Picking a crystal from crystals that contain carbon by its bulk modulus

We search 12 crystals that contain carbon for a bulk modulus of 78.2 GPa, within 9.0 GPa, running PBEsol in the unnamed code for one candidate at a time.

Earlier calculations give the following values of formation energy for the candidates:

```
candidate,formation energy (eV/atom)
YAg2B2C (I4/mmm),-0.11
TaCrC2 (P4/mmm),-0.21
AlCuC2O6 (R-3),-1.61
Si8SnC3 (Cm),0.15
TiV2CN2 (P-6m2),-1.03
NbVC (I-4m2),-0.36
Si4PbC5 (I-4m2),0.18
TaNb2VC4 (I-4m2),-0.58
Hf2Nb4C3 (C2/m),-0.60
W2SiC (P-6m2),-0.06
ZrTaAlC (P6_3mc),-0.67
LiIn2TlC2 (P-6m2),0.38
```

Earlier results for crystals that contain carbon point to a trend. A higher formation energy mostly comes with a lower bulk modulus, so we pick candidates accordingly.

For TaCrC2, the first crystal calculated, the bulk modulus is 284.1 GPa. The value is above the target. A higher formation energy is therefore sought, and LiIn2TlC2 (0.38 eV/atom) is calculated next, giving 40.9 GPa. Following a straight line through the last two points, we look for a formation energy near 0.29 eV/atom. That leads to Si4PbC5 (0.18 eV/atom), with a result of 192.7 GPa. The search ends here without a match. Going by the results so far and the rule that guided the search, the crystal we want should have a formation energy between 0.18 eV/atom and 0.38 eV/atom, but none of the untried candidates falls in that range. The closest result came from LiIn2TlC2, at 40.9 GPa.